For AlBPN (P-6m2), the question is which shear strain between [1-100] and [11-20] brings the mean nearest-neighbour distance to 1.8175 Å, within 0.0007 Å. Runs with LDA in SIESTA settle it. For this question the available settings are 0, +1.5, +3 and +4.5 %, and the answer must be drawn from among them.

Starting at +1.5 %, we find 1.8230 Å. Too high, then. To learn which way the value moves, a second run is made at 0 %, yielding 1.8265 Å. The last two runs, joined by a straight line, point to roughly +3.9 %. At +4.5 %, the nearest available setting, the result is 1.8163 Å. The target thus lies between the results at +1.5 % and +4.5 %, so the next run is made at +3 %, between the two. It gives 1.8196 Å. No available setting reaches 1.8175 Å within the tolerance. The target lies between the results for the neighbouring settings +3 % and +4.5 %, but neither result is close enough. The closer of the two is +4.5 %, with 1.8163 Å. A straight line between the two results reaches the target at about +4.0 %.